Using HSE06@PBE in GPAW, the electron affinity is calculated for candidates from 10 films with (11-20) faces that contain oxygen in turn until one lies within 0.1 eV of 1.2 eV. All structures had previously been relaxed with PBEsol.

For each candidate, the band gap from earlier calculations is given below.

| candidate | crystal structure | film | band gap (eV) |
|---|---|---|---|
| MgGeO3(11-20) | R-3 | 9.9 Å | 4.4 |
| LuYO3(11-20) | P3m1 | 7.2 Å | 4.3 |
| LiBiO3(11-20) | R-3c | 10.8 Å | 1.2 |
| MgBeO2(11-20) | P3m1 | 7.5 Å | 5.0 |
| BeO(11-20) | wurtzite | 5.4 Å | 7.5 |
| LaLuY2O6(11-20) | P3m1 | 5.5 Å | 4.1 |
| Mg2Zn5Cd3O10(11-20) | – | 8 Å, Mg at the surface | 2.7 |
| MgO2(11-20) | R-3m | 7.9 Å | 4.2 |
| MgZnO2(11-20) | R3m | 6.5 Å | 3.8 |
| ZnGeO3(11-20) | R-3 | 7.5 Å | 3.7 |

The candidates are films with (11-20) faces that contain oxygen. For such films with (11-20) faces that contain oxygen, earlier results link a larger band gap with a smaller electron affinity in most cases. The choice relies on this link.

1. The first calculation, for MgO2(11-20), yields an electron affinity of 1.7 eV.
2. Since the value is above the target, a crystal with a larger band gap is chosen next. This is MgGeO3(11-20) (4.4 eV), which gives 3.9 eV.
3. Against the trend, MgGeO3(11-20) moves the result away from the target. The search continues, with band gap treated as a guide rather than a rule. To bring the value down, BeO(11-20) is calculated next, with a larger band gap of 7.5 eV. It yields 1.2 eV.

This crystal is the one that was looked for, and the search ends here.